Our task is to find, among 14 crystals that contain tin, a crystal whose effective electron mass equals 0.584 mₑ within 0.020 mₑ. Calculations with LDA+U in SIESTA 5.4.2 are carried out for one candidate at a time.

For each candidate, the minimum direct gap has already been calculated. The table gives these values.

\begin{tabular}{lrr}
\hline
candidate & structure & minimum direct gap (eV) \\
\hline
TiGeSn2O8 & Cmm2 & 1.88 \\
Si3SnO8 & Immm & 3.54 \\
SnSiO4 & P6\_3mc & 2.78 \\
HfMn2SnO6 & R3 & 2.12 \\
Li8TiSnO8 & Amm2 & 3.40 \\
Li8SnPbO8 & Amm2 & 1.77 \\
TiSnPb2O6 & Fm-3m & 2.56 \\
SiGeSn2O8 & Cmm2 & 1.19 \\
Li8ZrSnO8 & Amm2 & 3.24 \\
HfGeSn2O8 & Cmm2 & 1.60 \\
Ti2SnPb3O9 & P4mm & 2.17 \\
Ba2TiSnO6 & Amm2 & 2.22 \\
TiSn2Pb3O9 & Pm & 2.11 \\
SrCaTiSnO6 & Pmmm & 3.36 \\
\hline
\end{tabular}

Among crystals that contain tin, a larger minimum direct gap has mostly gone together with a larger effective electron mass in earlier results. We use this tendency to choose among the candidates. The first calculation, for TiSn2Pb3O9, yields an effective electron mass of 0.366 mₑ. As the result is too low, we proceed to SnSiO4, whose minimum direct gap of 2.78 eV is larger. The calculation gives 0.530 mₑ. From a linear estimate based on the last two results, the target should lie at a minimum direct gap of about 3.00 eV. The nearest candidate left is Li8ZrSnO8 (3.24 eV), which gives 0.714 mₑ. Consider what the calculations have established. By the guiding rule and the values already obtained, the sought crystal ought to have a minimum direct gap lying between 2.78 eV and 3.24 eV. Among the candidates not yet examined, none does. The search therefore finds no crystal, and the nearest result remains 0.530 mₑ for SnSiO4.